# Screening of crystals of the CsCl type by volume per atom

Target for this search: a volume per atom of 33.37 Å³, within 0.60 Å³, among 10 crystals of the CsCl type. The candidates are calculated one by one with LDA in VASP.

The candidates and their known values of the mean atomic mass are listed below.

```
candidate,mean atomic mass (u)
SnTe,123.16
LiF,12.97
BaHg,168.96
MnS,43.50
TlS,118.22
BaS,84.70
AlRh,64.95
TiFe,51.86
LaZn,102.14
LiSc,25.95
```

For crystals of the CsCl type, previous results indicate that the volume per atom is mostly larger when the mean atomic mass is higher. This is used to order the candidates.

1. First, LaZn was calculated, giving 24.26 Å³.
2. The value lies below the target. The next calculation was for BaHg, which has a higher mean atomic mass (168.96 u), and the result was 33.38 Å³.

The result matches the target of 33.37 Å³, so this is the crystal that was looked for. The search took two runs.